## Tuning the lattice parameter c of YTaO4 (P2/c) by means of the pressure

The aim here is to find the pressure at which YTaO4 (P2/c) has a lattice parameter c of 5.254 Å, within 0.006 Å, using PBE calculations in VASP. The permitted settings are fixed at 0, 5, 10 and 15 GPa, and no other values can be requested.

At 0 GPa, the initial run yields 5.335 Å. At this point the result is too high. It is known that pressure usually shortens the lattice parameters, so the search moves to 10 GPa, obtaining 5.257 Å. The run at 10 GPa gives 5.257 Å, which is close enough to 5.254 Å. In total, two runs were needed.